The search seeks, among 11 crystals that contain molybdenum, one with a longitudinal speed of sound of 5.058 km/s to within 0.100 km/s, calculating each candidate in turn with PET-OMat-S in UPET 0.3.1. For each candidate the mean atomic mass is known beforehand:

```
candidate   structure  mean atomic mass (u)
TaW4Mo3            Pm                   151
AlMo3           Fm-3m                    79
Nb2Mo3           C2/m                    95
Al2Mo          P6/mmm                    50
TiNiWMoGe8         Pm                    81
ZrCrMo4N6        P3m1                    51
W2MoSi6          C222                    70
Li12MoTeN8      P-4m2                    19
ReMoO6         P4/mmm                    47
LaVMo2           P2/m                    95
Rh2WMo         P4/mmm                   121
```

Earlier results for crystals that contain molybdenum show that those with a higher mean atomic mass mostly have a lower longitudinal speed of sound, which guides the choice of candidates. For Nb2Mo3, the first candidate, the longitudinal speed of sound comes out as 5.783 km/s. Too high, so the search turns to a higher mean atomic mass, choosing Rh2WMo (121 u), which gives 5.809 km/s. Rh2WMo moves the result away from the target, so more than mean atomic mass matters. To lower the result, TaW4Mo3, with a higher mean atomic mass of 151 u, is calculated next: 5.008 km/s. This meets the target of 5.058 km/s within the tolerance, so the crystal is the one looked for.